## The maximum zone-centre phonon frequency without LO shift across crystals that contain chromium and the search for a target value

The question: which of 12 crystals that contain chromium has a maximum zone-centre phonon frequency without LO shift of 694.47 cm⁻¹, within 20.00 cm⁻¹? The maximum zone-centre phonon frequency without LO shift is calculated with PET-OMat-S in UPET, one candidate at a time. The following table lists the bulk modulus of the candidates. All values come from earlier calculations.

```
candidate,bulk modulus (GPa)
MnCrTl2Cl6 (P4/mmm),35.7
CrPt3Si4 (R3),187.0
Ti3Cr3Al2C4 (P3m1),165.7
CrNiB8 (C2/m),239.7
Cr3P (I-42m),221.7
CrFeNiPt (P4mm),188.8
V3CrO8 (C2/m),207.0
CrNi10W (Cm),207.4
Cr3Si (Fm-3m),159.1
Zr2CrSi6 (C222),130.9
MgCr4CoO8 (F-43m),167.6
Nb2CrSi6 (C222),177.1
```

We know something from earlier results. In crystals that contain chromium, the maximum zone-centre phonon frequency without LO shift is mostly higher when the bulk modulus is higher. The search uses this.

1. The search begins with CrPt3Si4, which gives 353.55 cm⁻¹.
2. The last result is too low. So the next candidate has a higher bulk modulus: CrNiB8, at 239.7 GPa. It gives 894.72 cm⁻¹.
3. The linear estimate from the last two results is a bulk modulus of about 220.2 GPa. Among the remaining candidates, Cr3P is nearest, with 221.7 GPa. The result is 481.61 cm⁻¹.

The search ends here without a match. From the results so far and the rule that guided the search, the wanted crystal should have a bulk modulus between 221.7 GPa and 239.7 GPa. None of the untried candidates has a bulk modulus in that range. The closest result was that of CrNiB8, at 894.72 cm⁻¹.